**Finding the biaxial strain in the (0001) plane that gives MgCdTe2 (P3m1) a chosen band gap**

For MgCdTe2 (P3m1), the band gap depends on the biaxial strain in the (0001) plane. The search seeks a band gap of 2.421 eV, within 0.008 eV. The calculations use GPAW 26.7.0 with GLLB-SC. The crystal structures had been relaxed with PBEsol before these calculations. Calculations are available only at -1.6, -0.8, 0, +0.8 and +1.6 %.

The first run, at -1.6 %, gives 2.443 eV.

A result that is too high at an extreme setting leaves settings on one side only. The search therefore continued with 0 %. This run gave 2.386 eV.

By a linear estimate, the target lies at about -0.98 %. The run is made at -0.8 %, the nearest possible setting. It yields 2.422 eV.

This is close enough to the target. The search took three runs in all.

A full list of the runs follows. The table keeps the order in which they were made.

```
strain (%)  band gap (eV)
-1.6                2.443
0                   2.386
-0.8                2.422
```